Question: at which pressure does the change in volume per atom of Na2NbNO6 (R32) reach −20.77 %, within 0.60 %? Answered by calculations with PBEsol in VASP 6.6.1. Given: calculations can be carried out at 2.5, 5, 7.5 and 10 GPa and at no intermediate or further setting.

At 5 GPa, the first run gives −14.15 %. The value is too high. One run does not give the direction, so a second run follows at 10 GPa: −21.08 %. This is close enough to the target, and the search ends here after two runs.